## Selection of palladium-doped crystals by substitution energy

For 9 palladium-doped crystals, the substitution energy is calculated successively with PBE in the unnamed plane-wave code until one is found with a value of -0.37 eV, within 0.06 eV.

The table below lists the distance to the site's neighbours of every candidate, taken from earlier calculations.

| candidate | crystal structure | defect | mean distance to neighbours (Å) |
|---|---|---|---|
| AlNi | R-3m | Pd-doped, +1.6% biaxial strain in the (0001) plane, cell of 32 atoms | 2.6952 |
| V3Co2NiSi3 | P3m1 | Pd-doped, cell of 36 atoms | 2.4961 |
| Co4RuSi10 | Immm | Pd-doped, cell of 30 atoms | 2.4879 |
| Pt | fcc | Pd-doped, cell of 27 atoms | 2.8012 |
| ScAl | CsCl type | Pd-doped, cell of 32 atoms | 2.9056 |
| YGa5Co | P4/mmm | Pd-doped, cell of 28 atoms | 2.5831 |
| HfTiO4 | Cm | Pd-doped, cell of 48 atoms | 2.0522 |
| Ba2NaCu2AgO4 | P-1 | Pd-doped, cell of 30 atoms | 1.9765 |
| Au3Pt5 | I4/mmm | Pd-doped, cell of 32 atoms | 2.8307 |

The choice of candidates rests on earlier findings for palladium-doped crystals, according to which their distances to the site's neighbours and substitution energies mostly vary in opposite directions. The initial candidate, Pd-doped V3Co2NiSi3, gives a value of 0.65 eV. The value lies above the target. The next candidate is therefore Pd-doped YGa5Co, with a larger distance to the site's neighbours of 2.5831 Å, and its calculation yields -0.37 eV. The result matches the target of -0.37 eV, so this crystal is the one sought, found after two runs.